We want to find the pressure that brings the density of NbFeSe4 (P2/m) to 6.323 g/cm³, with a tolerance of 0.020 g/cm³, using rev-vdW-DF2 calculations in VASP. Only the settings 0, 1, 2 and 3 GPa are open to calculation, so the search proceeds over this list alone.

We begin at 3 GPa and obtain 6.755 g/cm³.

At this stage the value is too high. It is known that pressure raises the density, and so the setting 1 GPa should bring the value closer to the target. The run gives 6.495 g/cm³.

A straight line through the last two runs reaches the target at about -0.3 GPa. The nearest available setting is 0 GPa, and it gives 6.330 g/cm³.

This falls within the tolerance, and with it the search ends after three runs in all.

The following table brings the runs together in the order in which they were made, so the steps of the exercise can be followed at a glance.

```
pressure (GPa)  density (g/cm³)
3                         6.755
1                         6.495
0                         6.330
```